Among 10 crystals of 5 elements, which one has a volume per atom of 18.935 Å³, within 0.800 Å³? We calculate the volume per atom one candidate at a time with PBE in Quantum ESPRESSO.

Here is the mean atomic mass for each candidate, known before we start:

\begin{tabular}{lrr}
\hline
candidate & structure & mean atomic mass (u) \\
\hline
InGe4BiSb2Te10 & Pm & 118.5 \\
Ba3SrSc2Nb2O12 & P4mm & 48.4 \\
CsKSnH6O6 & R3 & 26.2 \\
Li2Ag2Sn2SbAs3 & Fmm2 & 81.4 \\
SrCaHfTiO6 & F-43m & 45.0 \\
CsKGaAgF6 & F-43m & 46.4 \\
NaLiTaNbSe6 & R3 & 77.8 \\
Ba4Zr2TiNbO12 & I4/mmm & 53.2 \\
In2Ag2IBr2Cl & P4mm & 95.9 \\
AlGaIn2As2P2 & Pmm2 & 67.3 \\
\hline
\end{tabular}

So, going by earlier results for crystals of 5 elements, a higher mean atomic mass mostly means a larger volume per atom, and that is how the candidate is chosen.

The first candidate is InGe4BiSb2Te10, with a volume per atom of 33.020 Å³. The value lies above the target. A crystal with a lower mean atomic mass should help, so AlGaIn2As2P2 (67.3 u) is next, giving 24.902 Å³. Drawing a straight line through the last two points, the target should sit near a mean atomic mass of 29.7 u. The closest remaining candidate is CsKSnH6O6, at 26.2 u, which gives 12.293 Å³. A straight line through the last two results puts the target at a mean atomic mass of about 47.9 u. Among the candidates left, Ba3SrSc2Nb2O12 comes nearest with 48.4 u, and it gives 14.171 Å³. The value is too low. The next choice is therefore Ba4Zr2TiNbO12, which has a higher mean atomic mass of 53.2 u, and its result is 14.367 Å³. So here is where the search ends up. Going by the results so far and the rule we used to steer it, the crystal we want should have its mean atomic mass somewhere between 53.2 u and 67.3 u, but none of the untried candidates falls in that window. After five runs, the closest we got was the value of Ba4Zr2TiNbO12, at 14.367 Å³.